Search over share of Hf replaced by Ti for a set formation energy of Hf3SnO8 (P3m1)

Goal for Hf3SnO8 (P3m1): find the share of Hf replaced by Ti that gives a formation energy of -2.7105 eV/atom, to within 0.0100 eV/atom. Runs are done in CP2K 2026.2 at the PBE level. Runs can be done only at 0, 33.3, 66.7 and 100 %.

Run 1, at 100 %, yields -2.5234 eV/atom. With the first run at the end of the range and the result too high, the search can only go one way. 66.7 % comes next and gives -2.6170 eV/atom.

On a linear estimate the target lies at about 33 %. The closest setting that can be run is 33.3 %: -2.7137 eV/atom. Close enough to -2.7105 eV/atom. Stopped after three runs.